We searched for the biaxial strain in the (001) plane at which the volume per atom of Ni3IrSi3Ge (Pm) equals 12.956 Å³ to within 0.020 Å³. All runs used PBEsol as implemented in GPAW. Calculations are available only at -1.5, -0.75, 0, +0.75 and +1.5 %.

At 0 %, the first calculation gave 12.855 Å³.

So far the result is too low. It is known that stretching a crystal usually gives it more volume. The search therefore moves to +0.75 %. There the value is 12.949 Å³. This meets the tolerance. In total, the search required two runs.